Here the question is which of 8 crystals with the cubic perovskite structure that contain sulfur reaches a density of states near the Fermi level of 0.41 states/eV per atom within 0.02 states/eV per atom, answered by calculating one candidate at a time with PBEsol in GPAW.

For reference, the table below lists the mean nearest-neighbour distance of all candidates, taken from earlier calculations.

```
candidate  mean nearest-neighbour distance (Å)
VPbS3                                     2.49
KNbS3                                     2.61
BaTiS3                                    2.58
SrGeS3                                    2.58
KTaS3                                     2.61
TiPbS3                                    2.55
ScFeS3                                    2.39
LaFeS3                                    2.44
```

For crystals with the cubic perovskite structure that contain sulfur, earlier results indicate that the density of states near the Fermi level is mostly lower where the mean nearest-neighbour distance is larger. This relation was used to choose candidates.

1. The search opens with VPbS3, whose density of states near the Fermi level comes out at 0.69 states/eV per atom.
2. Too high. A crystal with a larger mean nearest-neighbour distance is chosen, SrGeS3 (2.58 Å), and gives 0.47 states/eV per atom.
3. As the value is above the target, KNbS3 is chosen next for its larger mean nearest-neighbour distance of 2.61 Å, and it gives 0.42 states/eV per atom.

This matches 0.41 states/eV per atom within the tolerance, and the search ends with this crystal.